The aim is to find the biaxial strain in the (001) plane at which the strain normal to the plane of Mg2SeS (P-4m2) reaches 2.598 %, within 0.300 %. Calculations with r2SCAN+rVV10 in VASP are used to answer this. Calculations are available only at -2, -1, +1 and +2 %, so the question can be answered only for these settings.

The first run, at -1 %, gives 1.388 %. Given that a crystal that is stretched in a plane usually gets thinner across it, and that the present value is too low, the setting -2 % follows. Its result is 2.732 %. Since the target of 2.598 % is met within the tolerance, the search stops here.